Searching among crystals of space group R-3m for a given degree of spin polarisation near the Fermi level

Task: among 8 crystals of space group R-3m, find one with a degree of spin polarisation near the Fermi level of 20.25 % ± 2.00 %. Each candidate is calculated separately with PBEsol in SIESTA. Relaxation of the structures had been done earlier, with PBE. Already available for every candidate is its mean atomic mass:

```
candidate	mean atomic mass (u)
CoRh	80.92
MnCoS2	44.50
Mn2CdFe4Ge	64.79
MnPd	80.68
Mn2CdFe4Sn	70.55
Co2Ag3	88.30
Mn2CdFe4Pb	81.61
NiAu	127.83
```

In earlier results for crystals of space group R-3m, mean atomic masses and degrees of spin polarisation near the Fermi level mostly rise together: a higher mean atomic mass, a higher degree of spin polarisation near the Fermi level. The selection follows this trend.

1. Mn2CdFe4Sn comes first and gives 42.40 %.
2. Since that is too high, MnCoS2, with a lower mean atomic mass of 44.50 u, is next. Result: 6.96 %.
3. From the last two results, a linear estimate puts the target near a mean atomic mass of 54.27 u. The next candidate is therefore Mn2CdFe4Ge, with 64.79 u. It gives 15.56 %.

After three runs, the search ends without a match. The results so far and the search rule place the wanted mean atomic mass between 64.79 u and 70.55 u, but none of the untried candidates falls in that range. The closest result was that of Mn2CdFe4Ge, at 15.56 %.